Our aim was to find a candidate among 13 crystals that contain barium with a band gap within 0.10 eV of 4.98 eV. The calculations were done one crystal at a time in VASP 6.6.1 with rMS-RPBEl.

From earlier calculations we already know the mean nearest-neighbour distance for every candidate. These values are shown here:

| candidate | structure | mean nearest-neighbour distance (Å) |
|---|---|---|
| Ba2BiSbO6 | R-3 | 2.206 |
| Ba2SiO4 | I4/mmm | 2.083 |
| Ba2BiAsO6 | Fm-3m | 2.155 |
| BaPtSi3 | I4mm | 2.644 |
| BaSbO3 | R-3 | 2.220 |
| Ba2ScRuO6 | Fm-3m | 2.180 |
| BaSnO3 | cubic perovskite | 2.259 |
| Ba2TiTaO6 | Fm-3m | 2.203 |
| Ba2BiPO6 | Fm-3m | 2.054 |
| Ba2HfTaO6 | Fm-3m | 2.229 |
| BaBiO3 | R-3 | 2.293 |
| Ba3ZnO | Pm-3m | 2.984 |
| BaWO4 | I4_1/a | 1.967 |

Our choice was guided by earlier results for crystals that contain barium, where those with a larger mean nearest-neighbour distance mostly have a smaller band gap.

First we calculated Ba2BiAsO6: 1.41 eV.

Since this is too low, the next candidate should have a smaller mean nearest-neighbour distance. We chose BaWO4 (1.967 Å) and got 4.93 eV.

This matches 4.98 eV within the tolerance, so the search is over.